A search for a wanted volume per atom among crystals that contain oxygen

Which of 13 crystals that contain oxygen has a volume per atom of 9.41 Å³, within 0.40 Å³? Calculations in the unnamed code with r2SCAN+D3(BJ) answer this, one candidate after another.

For every candidate, the mean atomic mass is known beforehand. The following table gives it.

| candidate | structure | mean atomic mass (u) |
|---|---|---|
| ZrTiGe2O8 | C222 | 34.36 |
| KHf2BiO6 | C2/m | 70.11 |
| LaBiS2O | P4/nmm | 85.60 |
| Sr2HfSnO6 | I4/m | 56.84 |
| Sc2ZnSiO6 | I4/m | 27.94 |
| Mg2V2O7 | C2/m | 23.86 |
| MgAs2O6 | C2/m | 30.02 |
| Sr3LiSbO6 | R-3c | 44.32 |
| LiTaO3 | cubic perovskite | 47.18 |
| Ba3MoO6 | C2/m | 60.39 |
| ScInO3 | R-3c | 41.55 |
| Al3GaO6 | R-3 | 24.67 |
| Li2VO2F | C2/m | 19.30 |

We use a rule from earlier results for crystals that contain oxygen. In these crystals, the volume per atom mostly rises with the mean atomic mass. So a higher mean atomic mass points to a larger volume per atom.

The first crystal tried is Li2VO2F. The result is 8.12 Å³.

The value lies below the target. So the next candidate should have a higher mean atomic mass. We take Al3GaO6, whose mean atomic mass is 24.67 u. The result is 9.17 Å³.

This is within the tolerance of the target. This crystal is the one we were looking for.